The question addressed here is what share of N replaced by C gives TaN (WC type) a lattice parameter c of 2.8648 Å, allowing a deviation of 0.0005 Å. It is answered by calculations with r2SCAN in the unnamed plane-wave code. The available settings are limited to 0, 33.3, 66.7 and 100 %.

The value obtained at 33.3 %, the starting point, is 2.8708 Å. As the value exceeds the target and the direction is not yet known, the next run is placed at 0 %. It gives 2.8846 Å.

Reversing direction to 66.7 % gives 2.8648 Å, as the previous step had led away from the target. The result is within the tolerance, so no further runs are needed. The search required three runs in total.